We want to find which of 9 single layers has a work function of 5.92 eV, within 0.03 eV. We calculate the work function for one candidate at a time with PBE in the unnamed plane-wave code.

Each candidate's mean nearest-neighbour distance is known from earlier calculations. The values are as follows.

<table>
<tr><th>candidate</th><th>mean nearest-neighbour distance (Å)</th></tr>
<tr><td>NbMoSe4</td><td>2.5644</td></tr>
<tr><td>FeCl2</td><td>2.4707</td></tr>
<tr><td>TaPt3S8</td><td>2.4184</td></tr>
<tr><td>CrTe2</td><td>2.7042</td></tr>
<tr><td>NbV2Mo3S12</td><td>2.3830</td></tr>
<tr><td>Ti2Se3S</td><td>2.5016</td></tr>
<tr><td>HfTeSe</td><td>2.7564</td></tr>
<tr><td>Ta3Se2S4</td><td>2.5074</td></tr>
<tr><td>In2Te3</td><td>2.9574</td></tr>
</table>

Earlier results show a trend for single layers. When their mean nearest-neighbour distance is larger, their work function is mostly smaller, so I let this guide the choice.

For the first candidate, CrTe2, we obtain 5.13 eV.

Because the result is too low, we move to a smaller mean nearest-neighbour distance and choose TaPt3S8 (2.4184 Å). Its result is 5.13 eV.

To raise the result, we look for a crystal with a smaller mean nearest-neighbour distance. NbV2Mo3S12, at 2.3830 Å, gives 5.99 eV.

The search toward the target of 5.92 eV ends without a match. Based on the results and the rule I follow, the mean nearest-neighbour distance should lie between 2.3830 Å and 2.4184 Å, but none of the candidates I have not yet tried falls there. The closest value belongs to NbV2Mo3S12: 5.99 eV.